We search for the share of Br replaced by I that brings the electron affinity of ZnSnBr6 (single layer) to 5.004 eV within 0.010 eV, using rSCAN in VASP 6.6.1. The crystal structures stem from an earlier PBEsol relaxation. Runs are available at 0, 33.3, 66.7 and 100 % and at no other setting.

The search begins at 66.7 %, which gives 5.175 eV. Too high so far. Lacking a direction from a single run, we calculate at 0 % and obtain 5.004 eV. The result lies within the tolerance, which ends the search after two runs.